Searching crystals that contain tantalum for a wanted formation energy

The question here is which of 8 crystals that contain tantalum reaches a formation energy of −0.327 eV/atom, give or take 0.020 eV/atom. We calculated the formation energy one candidate at a time, using PBE+D3(BJ) in the unnamed plane-wave code.

For each candidate, the mean nearest-neighbour distance is known from previous calculations:

| candidate | mean nearest-neighbour distance (Å) |
|---|---|
| TaAsCl (R3m) | 2.5800 |
| Ta3WSeS7 (P3m1) | 2.4616 |
| TaTe2 (P6_3/mmc) | 2.7865 |
| TaReSe3S (P3m1) | 2.5099 |
| TaMo2SnSe6S2 (P-6m2) | 2.5746 |
| TaWS4 (P-3m1) | 2.4358 |
| TaMoSe4 (C2/m) | 2.5514 |
| TaNbSe2S2 (P3m1) | 2.5083 |

To pick candidates, we used a trend from earlier results for crystals that contain tantalum. There, a larger mean nearest-neighbour distance mostly comes with a higher formation energy. The first candidate is TaNbSe2S2, and its formation energy comes out as −1.002 eV/atom. The value is below the target, so we picked TaTe2, which has a larger mean nearest-neighbour distance (2.7865 Å). Its result is −0.326 eV/atom. This matches −0.327 eV/atom within the tolerance, so the search is over.